Among 8 crystals of space group P-3m1 that contain fluorine, we look for a refractive index of 1.458, allowing a tolerance of 0.010. The refractive index is computed with PBEsol in Quantum ESPRESSO, one candidate at a time. Earlier calculations provide the minimum direct gap for every candidate. These values are collected below.

\begin{tabular}{lr}
\hline
candidate & minimum direct gap (eV) \\
\hline
MgCd2F6 & 3.75 \\
Na2PtF6 & 2.39 \\
Cs2TiF6 & 5.06 \\
TiTl2F6 & 3.87 \\
Ag2PtF6 & 1.91 \\
K2GeF6 & 6.07 \\
Cd2HgF6 & 1.73 \\
ZnCd2F6 & 3.34 \\
\hline
\end{tabular}

The choice of the next candidate follows a tendency seen in earlier results for crystals of space group P-3m1 that contain fluorine, where a larger minimum direct gap mostly goes with a lower refractive index. We start with Ag2PtF6, which gives 2.095. With the result above the target, we continue with K2GeF6, whose minimum direct gap is larger at 6.07 eV. It gives 1.451. The search thus ends with this crystal, which meets the target within the tolerance.